## The density of TiN (rock salt) as a function of biaxial strain in the (110) plane

For TiN (rock salt), the biaxial strain in the (110) plane is sought at which the density comes to 5.423 g/cm³, with a tolerance of 0.010 g/cm³. Each run uses PBE as implemented in CP2K. The available runs are restricted to the settings -1.5, -0.75, 0, +0.75 and +1.5 %.

The search starts at 0 %, where the result is 5.361 g/cm³. As the current value is too low and stretching a crystal usually lowers its density, the search moves to −0.75 %. The result there is 5.418 g/cm³. This meets the target within the tolerance, and the search is concluded.